Among 11 films that contain titanium, one with an electron affinity of 3.61 eV, within 0.10 eV, is sought. Calculations use PBE in CP2K 2026.2, one candidate per run. The geometries used here come from an earlier relaxation with PBEsol. Candidate band gaps from earlier calculations are tabulated below.

```
candidate        crystal structure    film  band gap (eV)
TiSiO4(100)                   Cmmm   9.4 Å            0.8
ZrTiS4(010)                 P2_1/m   7.3 Å            1.0
HfTiO4(001)                   C2/m  14.5 Å            2.9
TiO2(100)                   P2_1/c  14.1 Å            2.3
Sc2TiSiO7(010)                  Cm   4.3 Å            3.2
TiSnSe4(110)                  Imma   7.8 Å            0.3
Ti2N2O(110)                 Cmc2_1  10.3 Å            2.1
TiSiC2(11-20)               P6_3mc   7.9 Å            0.9
KLaTi2O6(100)                I-42m   5.5 Å            3.1
SrTiO3(100)                 I4/mcm  11.0 Å            2.6
CsRbTiF6(11-20)               P3m1  12.1 Å            4.5
```

Guide for films that contain titanium: a larger band gap mostly means a smaller electron affinity, according to earlier results. Starting with KLaTi2O6(100), the calculated electron affinity is 1.89 eV. To raise the value, a crystal with a smaller band gap is taken: TiO2(100), at 2.3 eV. Its result is 5.33 eV. A straight line through the last two results places the target at a band gap of about 2.7 eV. Of the remaining candidates, SrTiO3(100) is nearest, at 2.6 eV, and gives 3.67 eV. This crystal satisfies the requirement, so no further candidates are checked. Total: three runs.